The longitudinal speed of sound of 10 crystals with the rock-salt structure that contain nitrogen is calculated one by one with CHGNet 0.3.0 (the chgnet package) until one reaches 4.49 km/s within 0.10 km/s.

Table of candidates with mean atomic mass, known in advance:

| candidate | mean atomic mass (u) |
|---|---|
| TaN | 97 |
| VN | 32 |
| TiN | 31 |
| ZrN | 53 |
| HfN | 96 |
| AlN | 20 |
| InN | 64 |
| ScN | 29 |
| LaN | 76 |
| CrN | 33 |

Previous results for crystals with the rock-salt structure that contain nitrogen: higher mean atomic mass, mostly lower longitudinal speed of sound. Used to order the candidates.

1. The first candidate, CrN, gives 6.04 km/s.
2. Above target, so higher mean atomic mass next: ZrN, mean atomic mass 53 u, gives 6.32 km/s.
3. ZrN moved the result away from the target, against the rule of thumb. Mean atomic mass does not decide alone. Search continues. We need to come down, so we choose LaN, whose mean atomic mass is higher, at 76 u. This gives 5.32 km/s.
4. Linear estimate puts the mean atomic mass at about 95 u, so HfN (96 u) is next. It gives 4.74 km/s.
5. Too high, so the search moves to a higher mean atomic mass. TaN, with 97 u, gives 4.55 km/s.

Accepted as the crystal looked for. Total: five runs.